We want to find the pressure that brings the density of LaYAl2O6 (I-42m) to 6.106 g/cm³, within 0.006 g/cm³. The density is calculated with PBEsol, using VASP. Calculations can be run only at the following settings: 0, 1.5, 3 and 4.5 GPa.

We start at 0 GPa, which gives 6.021 g/cm³.

The value so far is too low. Since pressure raises the density, the next run moves to 3 GPa, which gives 6.107 g/cm³. This meets the tolerance, and no further runs are needed.